Calculations with PBE in VASP are used to find the strain along [001] under uniaxial stress at which the volume per atom of WMoO6 (Cmm2) is 14.363 Å³, within 0.003 Å³. Calculations can be carried out only at -3, -1.5, 0, +1.5 and +3 %.

At 0 %, the first calculation yields 14.419 Å³. The current value is too high. It is known that stretching a crystal usually gives it more volume. The search therefore moves to −1.5 %, which yields 14.371 Å³.

Since the last step moved towards the target without reaching it, the setting is advanced further, to −3 %, where the value is 14.363 Å³. This value meets the target of 14.363 Å³ within the tolerance, and no further run is needed.